## Screening of crystals of space group Cm that contain oxygen for a target band gap

The aim of this search is to identify, among 10 crystals of space group Cm that contain oxygen, one whose band gap equals 2.88 eV to within 0.08 eV. Each candidate was calculated individually with SIESTA at the PBE+D3(BJ) level.

Each candidate's mean nearest-neighbour distance is already known from earlier calculations, and the values are tabulated as follows.

```
candidate     mean nearest-neighbour distance (Å)
GaInO3                                      1.986
MgZn6CdO8                                   2.000
Mg2Zn2Cd2S5O                                2.303
AlGaO3                                      1.840
MgZn3O4                                     1.983
Al3InO6                                     1.835
Al2GaInO6                                   1.884
Ga3InO6                                     1.914
LuAlGa2O6                                   1.876
MgZn7O8                                     1.982
```

Among crystals of space group Cm that contain oxygen, a larger mean nearest-neighbour distance has in earlier results mostly gone with a smaller band gap. The selection of candidates was guided accordingly. Starting with MgZn6CdO8, the calculated band gap is 0.93 eV. As the result falls short of the target, we turned to Al3InO6, whose mean nearest-neighbour distance is smaller (1.835 Å). The calculated value is 2.92 eV. This crystal is therefore the one sought, and the search ends here.